## Finding the pressure at which TaNbC2 (P-6m2) reaches a target mean nearest-neighbour distance

The aim of this numerical experiment is to find the pressure at which the mean nearest-neighbour distance of TaNbC2 (P-6m2) reaches 2.2064 Å, within 0.0020 Å, using MS0 calculations in VASP 6.6.1. Within the present set of calculations, the setting can take only the values 0, 5, 10 and 20 GPa, and values in between are not accessible.

We begin at 0 GPa, where the calculation yields 2.2273 Å. As the current result is too high and pressure usually brings the atoms closer together, the search continues on the side this indicates, with 5 GPa. That run gives 2.2164 Å.

A linear estimate based on the two latest runs puts the target near 9.6 GPa. Running at 10 GPa, the nearest available setting, we obtain 2.2062 Å. Since this falls inside the tolerance, the search ends, after three runs in total.